We want a volume per atom of 10.284 Å³ for Co3Pd2PtO6 (C2/m), within 0.020 Å³. The setting to change is the pressure. All runs are PW91 calculations in SIESTA. We can only run the calculation at 0, 2.5, 5 and 10 GPa. No other settings are available.

At 0 GPa, the first run gives 10.542 Å³.

So far the result is too high. Because pressure lowers the volume per atom, the next setting is 5 GPa. It gives 10.297 Å³. The value matches 10.284 Å³ within the tolerance, and no further run is needed.